To find which of 12 crystals of space group R3m reaches a volume per atom of 10.421 Å³ (within 0.500 Å³), candidates were run one by one with PET-OMAD-S in UPET 0.3.1. For guidance, the table gives the already known mean atomic mass of every candidate.

| candidate | mean atomic mass (u) |
|---|---|
| AlTlSeS | 86 |
| PdPtTe2 | 139 |
| TaGaGeC | 84 |
| SiGe2C | 46 |
| LiAlPCl | 25 |
| Cd4SnTe4Se | 116 |
| GePbSeS | 98 |
| AlCuAg | 66 |
| InAlN2 | 42 |
| YSc4Al2N7 | 30 |
| ScAlB2N4 | 19 |
| TaNbC2 | 74 |

Among crystals of space group R3m, a higher mean atomic mass has mostly gone with a larger volume per atom in earlier results, and the search uses this as a guide. Starting with InAlN2 gives a volume per atom of 12.907 Å³. With the result too high, the search moves to YSc4Al2N7, whose mean atomic mass is 30 u, a lower value. It yields 10.761 Å³. This is the crystal the search was looking for, so it ends here.